Target: transverse strain of Sr2MnO3 (Immm) equal to 0.10 %, tolerance 0.02 %. Variable: strain along [010] under uniaxial stress. Method: PBEsol. Program: VASP 6.6.1. Runs are available only at the following settings: -1, -0.5, +0.5 and +1 %.

The first run is made at +1 % and gives -0.22 %.

As a crystal that is stretched in one direction usually shrinks across it, a value that is too low indicates on which side to continue. The next run uses +0.5 % and yields -0.11 %.

Assuming a linear dependence between the last two runs gives -0.45 %. The closest setting available, -0.5 %, yields 0.11 %.

This meets the target within the tolerance, which concludes the search.